A target minimum direct gap among crystals that contain sulfur

Among 8 crystals that contain sulfur, we look for one with a minimum direct gap of 0.663 eV, within 0.040 eV. The minimum direct gap is calculated for one candidate at a time with LDA in GPAW 26.7.0. Before these calculations, each structure was relaxed with another method, r2SCAN. The mean atomic mass needs no new calculation, since it is known for every candidate. Here it is.

```
candidate     structure  mean atomic mass (u)
Zn2SeS              R3m                 60.45
Mg3HgSe2S2         Pmm2                 61.95
Mg3Zn2Pb3S8        C2/m                 67.61
Pb8Se5S3           Pmmm                134.29
Pb4SeS3            Pmmm                125.49
AlInHgTe2S2          C2                 94.53
Mg2Cd2TeSeS2       Amm2                 68.02
HfZnCu2S4         I-42m                 62.40
```

Earlier results for crystals that contain sulfur show that those with a higher mean atomic mass mostly have a smaller minimum direct gap. This trend guides the choice among the candidates.

The calculation for Mg2Cd2TeSeS2, the first candidate, gives 0.934 eV.

To bring the value down toward the target, we take AlInHgTe2S2, with a higher mean atomic mass of 94.53 u. Its result is 0.673 eV.

This result is within the tolerance, and so this crystal is the answer to the search.